The question here is at which biaxial strain in the (001) plane the density of TiCoF6 (Fm-3m) reaches 3.22 g/cm³, within 0.01 g/cm³. We answer it with r2SCAN calculations in the unnamed plane-wave code. The available settings for this search are -4.5, -3, -1.5 and 0 %, so the answer has to be taken from these alone.

The first run, at 0 %, gives 3.17 g/cm³.

With the value too low, the choice of the next setting follows from the fact that stretching a crystal usually lowers its density. Accordingly, -1.5 % is tried next, and it yields 3.22 g/cm³.

This is within the tolerance of the target, so the search ends here.